Looking through crystals of three elements for a crystal with a given elastic constant C12

The task is to find, among 10 crystals of three elements, a crystal with an elastic constant C12 of 106.3 GPa, within 4.0 GPa. Each candidate is calculated in turn with r2SCAN+D3(BJ) in the unnamed plane-wave code. Here is the formation energy of each candidate, as found in earlier calculations.

<table>
<tr><th>candidate</th><th>formation energy (eV/atom)</th></tr>
<tr><td>Na6CdBr8 (Fm-3m)</td><td>-1.823</td></tr>
<tr><td>SeCO (R3m)</td><td>-0.375</td></tr>
<tr><td>NaTaO3 (R-3)</td><td>-2.889</td></tr>
<tr><td>Ga4Se3S (P3m1)</td><td>-0.713</td></tr>
<tr><td>LiCuS (half-Heusler)</td><td>-0.899</td></tr>
<tr><td>SrCa2F6 (I4/mmm)</td><td>-4.269</td></tr>
<tr><td>CeSeO (half-Heusler)</td><td>-2.055</td></tr>
<tr><td>YInO3 (R32)</td><td>-2.847</td></tr>
<tr><td>Sc2Zr2O7 (Fd-3m)</td><td>-3.582</td></tr>
<tr><td>NaNbO3 (R-3)</td><td>-2.757</td></tr>
</table>

Earlier results give us a hint for crystals of three elements. Those whose formation energy is higher mostly have an elastic constant C12 that is lower, so we pick candidates with that in mind.

The first candidate is LiCuS, with an elastic constant C12 of 52.6 GPa. Since the result is below the target, we pick a crystal with a lower formation energy, namely NaNbO3 (-2.757 eV/atom). It gives 108.8 GPa. That lies close enough to 106.3 GPa, so this is the crystal the search was meant to find.